We want the biaxial strain in the (0001) plane at which Co3Ir (P-6m2) has a Fermi velocity of 2.74 ×10⁵ m/s. A deviation of up to 0.01 ×10⁵ m/s is acceptable. The calculations use PBE in FLEUR. All crystal structures had been optimized with PBEsol before the calculations. Only the settings -2, -1, 0, +1 and +2 % are available for the calculations.

Start with a run at −1 %. This gives 2.71 ×10⁵ m/s. The result is below the target. To learn which way the value moves, we run at −2 %. This gives 2.76 ×10⁵ m/s. Look at the neighbouring settings −2 % and −1 %. Their results bracket 2.74 ×10⁵ m/s. Both miss the tolerance. The best available choice is −2 %, at 2.76 ×10⁵ m/s. Interpolating linearly gives an estimate of about −1.6 %.